# Locating a target minimum direct gap within a set of crystals that contain gallium

We sought which of 13 crystals that contain gallium has a minimum direct gap of 2.088 eV, within 0.100 eV, calculating the minimum direct gap one candidate at a time with AM05 in SIESTA 5.4.2. The geometries were taken from earlier relaxations performed with r2SCAN.

The previously known mean atomic masses of the candidates are collected in the following table.

| candidate | structure | mean atomic mass (u) |
|---|---|---|
| MgZn2GaInO6 | Pm | 39.6 |
| GaCuSiO4 | C2/m | 32.2 |
| AlGa4P5 | R3m | 46.1 |
| Ga2BAs3 | P3m1 | 62.5 |
| AlGaB2N4 | R3m | 21.8 |
| Sc2GaInO6 | R3 | 37.0 |
| ScGa5N6 | R3 | 39.8 |
| Al4GaSb5 | Imm2 | 78.6 |
| LiGaSiO4 | C2/m | 24.1 |
| ZnAl3GaCdO8 | R3m | 32.6 |
| Ga2InP3 | P6_3mc | 57.9 |
| YScGaN3 | Imm2 | 40.9 |
| SrTiGa2O6 | R32 | 37.1 |

The choice among the candidates is guided by earlier results for crystals that contain gallium, in which a higher mean atomic mass mostly came with a smaller minimum direct gap.

We began with MgZn2GaInO6, whose minimum direct gap comes out as 1.115 eV. Since the result falls short of the target, we moved to a lower mean atomic mass and calculated LiGaSiO4 (24.1 u), obtaining 3.460 eV. On a linear estimate from the two most recent results, the target corresponds to a mean atomic mass near 33.2 u. The closest remaining candidate is ZnAl3GaCdO8, at 32.6 u. Its result is 2.954 eV. The value lies above the target, and the next candidate, SrTiGa2O6, has a higher mean atomic mass of 37.1 u. It yields 2.031 eV. As this value agrees with 2.088 eV within the tolerance, this is the crystal sought, and the search ends here.